**Crystals of space group P-3m1 that contain sulfur: screening for a given band gap**

I looked for a crystal among 10 crystals of space group P-3m1 that contain sulfur with a band gap of 4.5 eV, give or take 0.1 eV. Each candidate was calculated in turn with GLLB-SC in GPAW. The crystal structures were relaxed with PBEsol before these calculations.

For each candidate the mean atomic mass is already known and given here.

| candidate | mean atomic mass (u) |
|---|---|
| BaCa2S3 | 52 |
| Hf2SN2 | 83 |
| Mg2ZnS3 | 35 |
| K3NaS2O8 | 24 |
| BaSr2S3 | 68 |
| CdPb2SeS2 | 112 |
| Pb3Se2S | 135 |
| LiGaS2 | 35 |
| BaPb2S3 | 108 |
| Pb2SeS | 131 |

For crystals of space group P-3m1 that contain sulfur, earlier results point to a pattern: a higher mean atomic mass usually comes with a smaller band gap. That is what I went by here.

First candidate: BaPb2S3, with 2.3 eV. To bring the value up I chose BaSr2S3, with a lower mean atomic mass (68 u). It gives 4.5 eV. This crystal is the match, and the search is finished after two runs.